# How the mean nearest-neighbour distance of Ni2BrCl3 (C2/m) responds to biaxial strain in the (001) plane

We seek the biaxial strain in the (001) plane for which the mean nearest-neighbour distance of Ni2BrCl3 (C2/m) equals 2.4376 Å within 0.0010 Å. The calculations are done with rev-vdW-DF2 using VASP. Runs were possible only at the settings 0, +1, +2 and +3 %.

At 0 %, the calculation yields 2.4083 Å. The value obtained so far is too low. Since stretching a crystal usually moves its atoms apart, the search moves to +1 %. This run gives 2.4176 Å. The last two runs suggest, on a straight line, a setting of about +3.2 %. The closest available choice is +3 %, which gives 2.4374 Å. The result falls within the tolerance. In total, the search took three runs.